Adjustment of share of Co replaced by Ir to set the bulk modulus of CoSn (P6/mmm)

The bulk modulus of CoSn (P6/mmm) was to be brought to 132.90 GPa, within 2.00 GPa, by choice of the share of Co replaced by Ir. The runs used PET-OMat-S in UPET 0.3.1. The set of settings was fixed in advance at 0, 33.3, 66.7 and 100 %, so runs could be made at these values only.

At 66.7 %, the first run gave 139.31 GPa. The result exceeded the target, but a single run gave no direction. A second run at 100 % gave 148.45 GPa. From the last two runs, a linear estimate pointed to about 43 %. At 33.3 %, the nearest setting available, the result was 131.77 GPa. This was close enough to 132.90 GPa, and the search was closed after three runs.